**Screening crystals that contain zinc for a given value of band gap**

Which of 12 crystals that contain zinc has a band gap of 2.82 eV, within 0.10 eV? The band gap is calculated with PBEsol in SIESTA, one candidate at a time. All structures used here had first been relaxed with PBE.

For every candidate, the mean atomic mass is known in advance. The values are as follows.

```
candidate    structure  mean atomic mass (u)
ZnSiO3             R32                  28.3
MgZn3Si4N8        R-3m                  27.8
ZnAl2O4         spinel                  26.2
Mg2ZnGeO4         Amm2                  31.3
Mg5Zn2O7          C2/m                  26.0
MgZnGe2O6           R3                  33.1
MnZn3           P4/mmm                  62.8
ZnPt6Si         P4/mmm                 158.0
Mg3ZnSi4N8        R-3m                  22.7
Cs3K9Zn2Se8         Cm                  68.8
YZn4Au          P6/mmm                  91.2
ZnSnBi2O6           Cm                  69.8
```

Since earlier results for crystals that contain zinc show that those with a higher mean atomic mass mostly have a smaller band gap, the mean atomic mass of each candidate offered a guide to where its band gap would lie. The search starts with Cs3K9Zn2Se8, which gives a band gap of 1.71 eV. The result lies below the target. The next candidate therefore has a lower mean atomic mass: MgZnGe2O6, at 33.1 u, which gives 2.66 eV. The last two results, joined by a straight line, point to a mean atomic mass of about 27.1 u. Running MgZn3Si4N8 (27.8 u), the nearest remaining, gives 2.32 eV. Contrary to the rule of thumb, MgZn3Si4N8 lies further from the target, which shows that the mean atomic mass alone does not decide the result. The search goes on. With the value too low, a candidate with a lower mean atomic mass follows. Mg5Zn2O7, whose mean atomic mass is 26.0 u, gives 2.75 eV. This is the crystal sought, since its result meets the target of 2.82 eV.